The aim is to find, among 17 crystals of space group I4/mmm, a crystal whose Debye temperature is 286 K to within 20 K. Candidates were calculated one after another using PET-OMAD-S in UPET.

The mean nearest-neighbour distance of each candidate is known from earlier calculations and is listed in the table below.

| candidate | mean nearest-neighbour distance (Å) |
|---|---|
| Be2Pd3 | 2.376 |
| Zr2TiN3 | 2.172 |
| C | 1.517 |
| TiAl4 | 2.801 |
| ScZn2 | 2.701 |
| Na2HgO2 | 2.117 |
| SrCd2Ge2 | 2.804 |
| LuPd2Si2 | 2.503 |
| LaNi2B2C | 1.887 |
| YSc2BN4 | 1.877 |
| ScCo2Si2 | 2.352 |
| Rb2HgO2 | 2.276 |
| K2HgO2 | 2.226 |
| Ba2Hg | 3.509 |
| AuPdSn | 2.742 |
| Sc3In2N5 | 2.232 |
| BaO2 | 1.867 |

In earlier results for crystals of space group I4/mmm, crystals with a larger mean nearest-neighbour distance have mostly shown a lower Debye temperature. This observation is used to choose among the candidates.

The value obtained for BaO2, the starting candidate, is 341 K. The next candidate is LaNi2B2C, selected for its larger mean nearest-neighbour distance of 1.887 Å, since the previous value was too high. Its result is 405 K. With LaNi2B2C, the result departed from the target despite the rule of thumb. Other factors besides the mean nearest-neighbour distance evidently play a part, and the search goes on. The next candidate is Na2HgO2, selected for its larger mean nearest-neighbour distance of 2.117 Å, since the previous value was too high. Its result is 287 K. The result falls within the tolerance, so this crystal is the one that was looked for, and the search ends after three runs.